## Finding the strain along [100] under uniaxial stress that gives AgNO2 (Imm2) a chosen effective hole mass

At which strain along [100] under uniaxial stress does the effective hole mass of AgNO2 (Imm2) reach 1.61 mₑ, within 0.01 mₑ? This is answered by calculations with r2SCAN+D3(BJ) in VASP 6.6.1. Calculations are available only at the following settings: -1.2, 0, +1.2 and +2.4 %.

We begin at +1.2 %, which yields 1.64 mₑ. The value is too high so far. To learn how it responds, the next run is at +2.4 %, giving 1.68 mₑ. A linear estimate from the last two points puts the target near +0.3 %, so the run is made at 0 %, the closest setting available, and gives 1.61 mₑ. This value satisfies the tolerance, so the protocol stops at this point.